My goal was a volume per atom of 10.16 Å³ for HfTiVN3 (P3m1), within 0.02 Å³, by adjusting the biaxial strain in the (10-10) plane. I did the calculations in VASP at the r2SCAN level. I can't choose the setting freely. The runs can be done at -1.6, -0.8, 0, +0.8 and +1.6 % and at no other values.

My first run, at 0 %, gave 9.96 Å³.

The value so far was too low. Since stretching a crystal usually gives it more volume, I knew which side to go to, and the next run at +1.6 % gave 10.17 Å³.

That falls within the tolerance, so I did not need further runs. It took two runs in all.

From an interpolation between the runs, I'd put the point of exactly 10.16 Å³ at roughly +1.524 %.